For Ga3AlAs4 (Pm), I want to know at which shear strain between [001] and [100] the minimum direct gap equals 0.580 eV to within 0.005 eV. I run GPAW with SCAN at a series of settings to find out. Before these calculations, the structures had been relaxed with PBE. I can only run calculations at the following settings: 0, +1.5, +3 and +4.5 %.

My first calculation was at +3 %. The result is 0.622 eV. The result lies above the target. To find out which way to go, I added a run at +1.5 %, with a result of 0.655 eV. Fitting a line to the last two runs puts the target at about +4.9 %, so I went to +4.5 % as the nearest setting. It gives 0.583 eV. Since this is within the tolerance, no further runs were needed.

I have collected every run mentioned above in the following table, in the order in which I made them.

\begin{tabular}{lr}
\hline
strain (\%) & minimum direct gap (eV) \\
\hline
3 & 0.622 \\
1.5 & 0.655 \\
4.5 & 0.583 \\
\hline
\end{tabular}